# Candidates among crystals of space group R3m that contain nitrogen with a prescribed density of states near the Fermi level

To find a crystal with a density of states near the Fermi level of 0.123 states/eV per atom (tolerance 0.010 states/eV per atom) among 15 crystals of space group R3m that contain nitrogen, we calculated candidates individually with PBE in CP2K 2026.2.

Below, the candidates are listed together with their volume per atom, taken from earlier calculations.

| candidate | volume per atom (Å³) |
|---|---|
| Al2Ga2AsN3 | 13.567 |
| TiNbCN | 10.479 |
| ZrHfNO | 11.995 |
| AlGaIn2As3N | 23.283 |
| Ti2CN | 12.631 |
| Hf2CN | 15.199 |
| TiNb4C2N3 | 10.898 |
| HfMoCN | 11.199 |
| In4As2PN | 25.489 |
| Zr2CN | 16.014 |
| AlIn4As2N3 | 19.678 |
| Ga4As2PN | 20.121 |
| TaNbCN | 11.038 |
| HfNb4C2N3 | 11.305 |
| CaScAgN2 | 15.516 |

Among crystals of space group R3m that contain nitrogen, a larger volume per atom has mostly gone with a lower density of states near the Fermi level in earlier results. The search was guided by this relation. For AlIn4As2N3, the first candidate, the calculated density of states near the Fermi level is 0.178 states/eV per atom. With the value above the target, we turned to AlGaIn2As3N, whose volume per atom is larger at 23.283 Å³, giving 0.122 states/eV per atom. Accordingly, this is the crystal being sought, found after two runs.